This search goes through 12 films with (101) faces to find one with a work function of 4.576 eV, within 0.040 eV. The work function is calculated for one candidate at a time, using PBEsol in VASP.

Here is the mean nearest-neighbour distance of each candidate, taken from earlier calculations.

| candidate | crystal structure | film | mean nearest-neighbour distance (Å) |
|---|---|---|---|
| RbFe2As2(101) | I4/mmm | 10.7 Å | 2.51 |
| BaRu2As2(101) | I4/mmm | 7.8 Å | 2.59 |
| Al2Cu(101) | I4/mcm | 3.7 Å | 2.47 |
| CuO(101) | P4_2/mmc | 7.6 Å | 1.86 |
| Al3Cu2(101) | I4/mmm | 10.9 Å | 2.53 |
| TlNi2SO(101) | – | 7 Å, O at the surface | 2.12 |
| LaNi2As2(101) | I4/mmm | 11.4 Å | 2.45 |
| Ta2Co(101) | I4/mcm | 7.6 Å | 2.47 |
| PdPb2(101) | I4/mcm | 4.4 Å | 2.79 |
| Zr2Ir(101) | I4/mcm | 8.5 Å | 2.65 |
| Ni2B(101) | I4/mcm | 6.4 Å | 2.02 |
| CrSb2(101) | I4/mcm | 8.5 Å | 2.71 |

In earlier results for films with (101) faces, the crystals with a smaller work function were mostly the ones with a larger mean nearest-neighbour distance, so we use the mean nearest-neighbour distance to guide the search. Starting with Zr2Ir(101), we get 3.790 eV. That is too low. The next candidate, TlNi2SO(101), has a smaller mean nearest-neighbour distance (2.12 Å) and gives 4.667 eV. That is too high. The next candidate, LaNi2As2(101), has a larger mean nearest-neighbour distance (2.45 Å) and gives 4.598 eV. The result falls inside the tolerance, so this crystal is the one we were after.